Finding the pressure at which Y2TaNbO8 (P2) reached a chosen lattice parameter a

The question was at which pressure Y2TaNbO8 (P2) would have a lattice parameter a of 5.1126 Å, to within 0.0040 Å. Calculations with PBE in VASP were used to answer it. Calculations could be done only for the settings 0, 4, 8 and 12 GPa, and no values between or beyond these were available.

At 0 GPa, the first calculation gave 5.1428 Å. At this point the value was too high. From physics, pressure usually shortens the lattice parameters. Following this, 4 GPa was run next and gave 5.1107 Å. This result was close enough to the target of 5.1126 Å, and the search was stopped after two runs.